We search 9 crystals that contain magnesium for one with an effective electron mass of 0.286 mₑ (to within 0.010 mₑ), calculating candidates one by one with WC in FLEUR. The crystal structures were relaxed beforehand with r2SCAN.

For each candidate, the band gap is already known from earlier calculations:

\begin{tabular}{lr}
\hline
candidate & band gap (eV) \\
\hline
SrMgTi2O6 (Fm-3m) & 1.9 \\
MgZnCd2Te4 (Pm) & 0.9 \\
Mg2TeSe (R-3m) & 0.5 \\
CaMg2Sb2 (P-3m1) & 0.8 \\
MgZnO2 (P-3m1) & 1.9 \\
Mg2ZrSnO6 (Fm-3m) & 1.0 \\
Mg2ZrTiO6 (P4/mmm) & 0.7 \\
CaMg2Bi2 (P-3m1) & 0.5 \\
MgAl2C2 (P-3m1) & 1.7 \\
\hline
\end{tabular}

Earlier results for crystals that contain magnesium show that those with a larger band gap mostly have a larger effective electron mass, which guides our choice among them.

The first candidate is CaMg2Sb2, with an effective electron mass of 0.299 mₑ. To bring the value down, the search moves to a smaller band gap and takes Mg2ZrTiO6 (0.7 eV), which gives 0.282 mₑ. With this result the crystal meets the target of 0.286 mₑ, and we stop after two runs.